# MgO (rock salt): finding the share of Mg replaced by Ga that gives a wanted lattice parameter a

This entry tracks a search for the share of Mg replaced by Ga that brings the lattice parameter a of MgO (rock salt) to 4.218 Å, within 0.003 Å, using PBEsol calculations in VASP. Calculations are available only at the following settings: 0, 3.7, 6.25 and 12.5 %.

A first calculation at 0 % yields 4.210 Å. The first run sat at one end of the available settings and its value came out too low. That leaves only the settings on one side, so the next run uses 6.25 %, which gives 4.239 Å. Since the runs at 0 % and 6.25 % bracket the target, we tried 3.7 %, which lies between them, and obtained 4.227 Å. The search ends without a match. Settings 0 % and 3.7 % sit next to each other and bracket the target of 4.218 Å, yet both miss it by more than the tolerance. Of the two, 0 % comes closest at 4.210 Å, and linear interpolation puts the target at roughly 1.7 %.